Among 9 crystals of space group P4/mmm, we look for one whose elastic constant C12 equals 142.7 GPa within 6.0 GPa. CP2K 2026.2 calculates the elastic constant C12 at the optB88-vdW level for one candidate at a time.

We already know the mean nearest-neighbour distance of each candidate from earlier calculations, listed here.

<table>
<tr><th>candidate</th><th>mean nearest-neighbour distance (Å)</th></tr>
<tr><td>SnPbTeS</td><td>3.14</td></tr>
<tr><td>TiTaC2</td><td>2.20</td></tr>
<tr><td>NbMo3</td><td>2.77</td></tr>
<tr><td>HfTaC2</td><td>2.27</td></tr>
<tr><td>TaVC2</td><td>2.17</td></tr>
<tr><td>HfTiC2</td><td>2.25</td></tr>
<tr><td>KCuF2</td><td>2.47</td></tr>
<tr><td>HfTiCN</td><td>2.21</td></tr>
<tr><td>TaNbC2</td><td>2.24</td></tr>
</table>

For crystals of space group P4/mmm, earlier results link a larger mean nearest-neighbour distance to a lower elastic constant C12 in most cases, and the search follows this trend.

1. The search begins with HfTiC2. Its elastic constant C12 comes out at 135.7 GPa.
2. Below target. Next comes HfTiCN, with a smaller mean nearest-neighbour distance (2.21 Å), and the result is 143.1 GPa.

That result matches the target within the tolerance, and this crystal is the one the search looks for.